Among 11 crystals of space group Cmcm that contain fluorine, one with a volume per atom of 15.1 Å³ is wanted. Results within 0.4 Å³ count as a match. The volume per atom comes from PBE+U calculations in VASP 6.6.1, done for one candidate after another.

The mean atomic mass does not need to be calculated. The table lists it for every candidate.

```
candidate	mean atomic mass (u)
GaNiF5	31.92
ZrMnTlF7	48.35
VCrO3F	28.32
HfMnHgF7	56.70
HfCoAgF7	47.83
ZrTlCoF7	48.75
InFeF5	37.95
Cs2CrOF4	51.23
CoAuSnF7	50.76
CrTl2F5	69.47
LiNi2AgF6	34.62
```

Earlier results for crystals of space group Cmcm that contain fluorine show a trend. Those with a higher mean atomic mass mostly have a larger volume per atom. We use this to guide the choice. I started with CoAuSnF7. The calculation gives 14.0 Å³. This is too low. The next choice is HfMnHgF7, which has a higher mean atomic mass of 56.70 u. Its result is 15.2 Å³. The result lies within the tolerance. This crystal is the answer, found after two runs.